The task is to find the biaxial strain in the (0001) plane that gives AlN (wurtzite) an effective hole mass of 0.799 mₑ, to within 0.010 mₑ. The effective hole mass is calculated with LDA in GPAW. Only the settings -2.25, -1.5, -0.75 and 0 % can be computed.

We begin at -0.75 %. The result is 0.693 mₑ. The first result is too low. A second run at 0 % is needed to see the trend, and it gives 0.683 mₑ. The direction was wrong, so the search reverses. The run at -1.5 % gives 0.802 mₑ. With this result the target is met within the tolerance. In total the search took three runs.